### Target band gap among crystals of space group Pm that contain sulfur

The question here is which of 12 crystals of space group Pm that contain sulfur has a band gap of 0.649 eV, to within 0.030 eV. We calculate the band gap for one candidate at a time with PBEsol in FLEUR MaX-R8.1. The crystal structures were relaxed beforehand with PBE.

We already have the mean atomic mass for all the candidates. It is given in the table below.

```
candidate     mean atomic mass (u)
Cd5HgTe2SeS3                 99.42
Ge2TeS                       76.23
Ge3SnTe2SeS                  87.85
ZnCd3Se3S                    83.95
BeCd2HgS4                    70.33
Cd5HgTe3S3                  103.47
SnPbTeS                     121.39
ZnCd3TeSeS2                  84.16
ZnCdSeS                      72.21
Pb2TeS                      143.51
ZnCd3Se2S2                   78.08
MgCdHg2Te3S                 119.09
```

In earlier work on crystals of space group Pm that contain sulfur, the band gap has generally been smaller where the mean atomic mass is higher, so we pick candidates with that in mind.

A first calculation, for MgCdHg2Te3S, yields a band gap of 0.000 eV. Since the value is too low, a crystal with a lower mean atomic mass comes next. That is BeCd2HgS4, at 70.33 u, and it yields 0.881 eV. The last two results, taken on a straight line, reach the target at a mean atomic mass of approximately 83.17 u. The candidate closest to this value is ZnCd3Se3S (83.95 u), for which the result is 0.529 eV. From a straight line through the last two results, the mean atomic mass we want is about 79.31 u. The nearest remaining candidate is ZnCd3Se2S2 (78.08 u), giving 0.648 eV. That makes this the crystal we were after, and the search is complete.